Na2LiS3 (Amm2): setting the strain normal to the plane by biaxial strain in the (001) plane

At what biaxial strain in the (001) plane does the strain normal to the plane of Na2LiS3 (Amm2) reach 0.5 %, within 0.1 %? Calculations with SevenNet-l3i5 in SevenNet answer this. Each run must use one of the listed settings. These are -2, -1, +1 and +2 %.

The search begins at +1 %, with a result of -0.6 %.

Our value is too low. Because a crystal that is stretched in a plane usually gets thinner across it, the search moves toward -1 %. That run gives 0.5 %. This is within the tolerance. The search ends.